The task is to find the share of S replaced by Se at which NaCu4S4 (P-3m1) has a mean nearest-neighbour distance of 2.3200 Å, within 0.0080 Å. Each trial is a PBEsol calculation in VASP. Only the settings 0, 25, 50, 75 and 100 % can be computed. Intermediate values are not available.

We begin at 75 % and obtain 2.4016 Å.

Too high so far. To learn which way the value moves, we add a run at 25 %, which yields 2.3224 Å.

The value is now close enough to 2.3200 Å, and no further runs are needed.